The question is at which pressure the effective hole mass of Ga2InBN4 (Cm) reaches 0.570 mₑ, within 0.005 mₑ. Calculations with LAK in VASP answer it. The structures used here come from an earlier relaxation with PBEsol. Only the settings 0, 5, 10 and 20 GPa are available for runs.

The first run, at 0 GPa, gives 0.523 mₑ.

The first setting tried was the outermost one available. The value it produced was too low. Only one direction is left open. The next run uses 5 GPa and returns 0.553 mₑ.

By a linear estimate, the target lies near 7.8 GPa. The next run uses 10 GPa, which is nearest. It gives 0.569 mₑ.

This lies within the tolerance, and the search ends.